Using PBEsol in GPAW, we look for the pressure at which K5AgTe3 (P-62m) reaches a band gap of 1.160 eV, allowing a deviation of 0.007 eV. We cannot choose the setting freely, because runs are possible only at 0, 0.5, 1 and 2 GPa.

Our first run is at 0 GPa. It gives 1.187 eV.
Since the first run, made at the end of the range, gave a value that was too high, every setting that could lower it lies on the same side. We take 0.5 GPa next and find 1.162 eV.
This agrees with the target within the tolerance, which concludes the search.